The question is at which biaxial strain in the (100) plane the density of HfWO5 (Pm) reaches 7.89 g/cm³, within 0.03 g/cm³. We answer it with PBEsol calculations in VASP. Runs exist for -3, -1.5, 0, +1.5 and +3 %. Those are the only settings we can pick from.

Starting at 0 %, the result is 7.71 g/cm³. The value so far is too low. We know that stretching a crystal usually lowers its density, so the next setting should lie on the side that corrects this. That points to −1.5 %, which gives 7.88 g/cm³. That is within the tolerance, so the search ends here, after two runs.